**Tuning the band gap of BaO2 (Pnma) by pressure**

Target: a band gap of 3.616 eV for BaO2 (Pnma), with a tolerance of 0.005 eV. The setting to vary is the pressure, and the calculations use PBE in SIESTA. Structural relaxation was done beforehand, with r2SCAN. The settings available for the runs are 0, 1.5, 3 and 4.5 GPa, and no others.

The search opens with a run at 0 GPa, which gives 3.588 eV.
The value from the first run, made at the extreme setting, is too low. With only one direction left, we take 1.5 GPa next. The result is 3.619 eV.
That result is close enough to the target of 3.616 eV, and we stop after two runs.
Interpolated between the results, the setting for exactly 3.616 eV is about 1.35 GPa.